Calculations with PBE, run in the unnamed code, are used to find the share of V replaced by Ti that brings the formation energy of VO2 (C2/m) to -2.8613 eV/atom, allowing 0.0300 eV/atom either way. Only certain settings are open to the calculations here, namely 0, 25, 50, 75 and 100 %.

The opening run is made at 100 % and returns -3.0554 eV/atom. The search began at an extreme setting, and the result came out too low. That leaves settings on one side only. Trying 75 % next gives -2.8573 eV/atom.

The result is within the tolerance, so the search finishes after two runs. An interpolation between the runs places the exact value of -2.8613 eV/atom at about 75.5 %.